Goal: a strain normal to the plane of 0.926 % (within 0.200 %) for CoSi2 (fluorite), reached by changing the biaxial strain in the (001) plane. Calculations were done with PBEsol in VASP 6.6.1. The possible settings were -1.6, -0.8, +0.8 and +1.6 %, and runs were restricted to these.

We started at +0.8 %, which gave −0.982 %. Because a crystal that is stretched in a plane usually gets thinner across it and the last result was too low, the next setting followed directly: −1.6 %. Its run gave 2.148 %.

Following a straight line through the last two points, the target should be reached near −0.66 %. We used −0.8 %, the nearest available setting, and obtained 1.054 %. That result met the target of 0.926 %, and no further runs were made.